In this exercise, the minimum direct gap of 12 crystals that contain fluorine is calculated one candidate at a time, using LDA in FLEUR, until one comes within 0.20 eV of 1.57 eV. Before these calculations, all structures were relaxed using r2SCAN. Each candidate is listed below together with its mean atomic mass, which is known in advance.

<table>
<tr><th>candidate</th><th>mean atomic mass (u)</th></tr>
<tr><td>Ca2OF2 (Cmmm)</td><td>27</td></tr>
<tr><td>CsBiF4 (R-3m)</td><td>70</td></tr>
<tr><td>MgZn3F8 (Immm)</td><td>31</td></tr>
<tr><td>CaMgBiF (P4/nmm)</td><td>73</td></tr>
<tr><td>BaSrCu2S2F2 (P4mm)</td><td>57</td></tr>
<tr><td>Pb2OF2 (Cmmm)</td><td>94</td></tr>
<tr><td>KCdF3 (cubic perovskite)</td><td>42</td></tr>
<tr><td>CaF2 (rutile)</td><td>26</td></tr>
<tr><td>LiF (rock salt)</td><td>13</td></tr>
<tr><td>CuSbF4 (R-3m)</td><td>44</td></tr>
<tr><td>BaGeF6 (R-3m)</td><td>40</td></tr>
<tr><td>Ba2CuO2F (R-3m)</td><td>65</td></tr>
</table>

Earlier results for crystals that contain fluorine show that those with a higher mean atomic mass mostly have a smaller minimum direct gap, and we use this to guide the choice.

1. The first candidate is Ba2CuO2F, whose minimum direct gap comes out at 2.23 eV.
2. Too high. A higher mean atomic mass should help, so CsBiF4 is next, with a mean atomic mass of 70 u. It gives 4.55 eV.
3. The result for CsBiF4 moved away from the target, against the rule of thumb, so the mean atomic mass is not all that matters. The search continues. Since the value is too high, we try Pb2OF2, whose mean atomic mass is higher at 94 u. The result is 1.56 eV.

This is the crystal we were looking for, so the search stops here.